**Surface energy of CdSe (rock salt) as a function of thickness of a film with (110) faces**

The aim is to find the thickness of a film with (110) faces at which the surface energy of CdSe (rock salt) reaches 0.521 J/m², within 0.009 J/m². This is determined by calculations with PET-OMAD-S in UPET. The admissible settings for a run are limited to 4, 8, 12 and 16 Å.

The first run, at 12 Å, gives 0.569 J/m².
The result exceeds the target, but one run does not indicate the direction of change. A second run at 8 Å gives 0.526 J/m².
As this is within the tolerance of the target value, no further runs were made. The search required two runs.